## Finding the biaxial strain in the (001) plane that gives ZrTiPb2O6 (I4mm) a target in-plane stress

Question: at which biaxial strain in the (001) plane does the in-plane stress of ZrTiPb2O6 (I4mm) reach 4.7 GPa, within 0.4 GPa? Calculations with PBEsol in GPAW answer it. Calculations can be done at -2, -1, +1 and +2 % and at no other settings.

Starting at −1 % gives −2.1 GPa. More stretching needs more tensile stress. With the current value too low, the next setting is +1 %, which yields 2.3 GPa. Drawing a straight line through the last two results puts the target near +2.1 %. The closest available setting is +2 %, which gives 4.7 GPa. This is within tolerance of the target, so the search ends.